I want to find, among 11 crystals that contain bismuth, one with a mean nearest-neighbour distance of 2.6752 Å, within 0.0300 Å. I compute the candidates one after another with PBE in CP2K 2026.2. The table lists the known mean atomic mass of each candidate.

```json
[
  {"candidate": "Bi2Se3 (Pnma)", "mean atomic mass (u)": 131.0},
  {"candidate": "TaNb3Bi2As2 (Pmm2)", "mean atomic mass (u)": 128.4},
  {"candidate": "AlBiO3 (R32)", "mean atomic mass (u)": 56.8},
  {"candidate": "Sr2NbBiO6 (I4/m)", "mean atomic mass (u)": 57.3},
  {"candidate": "Ca2NbBiO6 (I4/m)", "mean atomic mass (u)": 47.8},
  {"candidate": "Cs4NbBiCl12 (P-3m1)", "mean atomic mass (u)": 69.9},
  {"candidate": "SnPbBi2O6 (P4/mmm)", "mean atomic mass (u)": 84.0},
  {"candidate": "BaNaSnBiO6 (F-43m)", "mean atomic mass (u)": 58.4},
  {"candidate": "ScAl2BiO6 (I-42m)", "mean atomic mass (u)": 40.4},
  {"candidate": "InBi (P4/nmm)", "mean atomic mass (u)": 161.9},
  {"candidate": "Al2In2Bi3P (Pmm2)", "mean atomic mass (u)": 117.7}
]
```

In earlier results for crystals that contain bismuth, the ones with a higher mean atomic mass have mostly shown a larger mean nearest-neighbour distance. This guides which candidate I try next. I start with Bi2Se3. Its mean nearest-neighbour distance comes out as 2.8173 Å. Too high. The next candidate has a lower mean atomic mass: Al2In2Bi3P (117.7 u). The result is 2.6584 Å. With this crystal the target is met, and I end the search after two runs.